# Screening of crystals of space group R3m for band gap

Among 8 crystals of space group R3m, a crystal is sought whose band gap equals 1.00 eV, within 0.10 eV. Each candidate is calculated in turn with r2SCAN+D3(BJ)-ATM in the unnamed code. The calculations start from structures previously relaxed with PBEsol. Listed below is the mean atomic mass of each candidate, known before the search.

| candidate | mean atomic mass (u) |
|---|---|
| YScGaInN4 | 46.8 |
| Sn3CO8 | 41.3 |
| Hf3CO8 | 56.3 |
| Zr3CN | 59.9 |
| Ti3CO8 | 23.6 |
| Nb3CN | 60.9 |
| ZnHgSeS | 94.3 |
| AlGa2In2As5 | 77.1 |

Earlier results for crystals of space group R3m show that those with a higher mean atomic mass mostly have a smaller band gap, and this guides the choice.

1. The search starts with AlGa2In2As5, whose band gap is found to be 0.42 eV.
2. Since the result falls short of the target, the next candidate is Nb3CN, with a lower mean atomic mass of 60.9 u. Its result is 0.00 eV.
3. The rule of thumb fails for Nb3CN, whose result moved away from the target, indicating that the mean atomic mass does not account for everything. More candidates follow. Because the last result is too low, Sn3CO8 is chosen next for its lower mean atomic mass, 41.3 u. It yields 0.94 eV.

The result matches the target of 1.00 eV within the tolerance, so this is the crystal that was looked for.